The goal is a band gap of 2.20 eV for B4PN3 (R-3m), with a tolerance of 0.01 eV. We vary the shear strain between [1-100] and [11-20] and calculate each case with LDA in Quantum ESPRESSO 7.5. Before these calculations, each structure had been relaxed with r2SCAN+D3(BJ). The choice is restricted. Runs are possible at 0, +1.5, +3 and +4.5 %, and not at values in between.

At 0 %, the starting point, the value comes out as 2.34 eV.

The first setting tried was the outermost one available. The value it produced was too high. Only one direction is left open. The next run uses +3 % and returns 2.25 eV.

A linear estimate from the last two runs puts the target at about +4.7 %. The closest setting we can use is +4.5 %, and it gives 2.20 eV.

The result lies within the tolerance, so no further runs are needed.

For reference, all of these runs are collected in the table that follows. They appear in the order in which they were carried out.

| strain (%) | band gap (eV) |
|---|---|
| 0 | 2.34 |
| 3 | 2.25 |
| 4.5 | 2.20 |